The thickness of a film with (010) faces at which TaNb2N3 (Amm2) reaches the wanted mean nearest-neighbour distance

The aim was a mean nearest-neighbour distance of 2.109 Å for TaNb2N3 (Amm2), within 0.002 Å, by adjusting the thickness of a film with (010) faces. All runs were PET-OMat-S calculations in UPET 0.3.1. The set-up only allows runs at 4.4, 5.9, 7.4 and 8.9 Å, so I can't check any intermediate values.

At 5.9 Å, the starting point, the result was 2.113 Å. That is above the target. To see which way the value moves, a second run was needed, and at 4.4 Å it gave 2.109 Å. That falls within the tolerance, so no further runs were needed.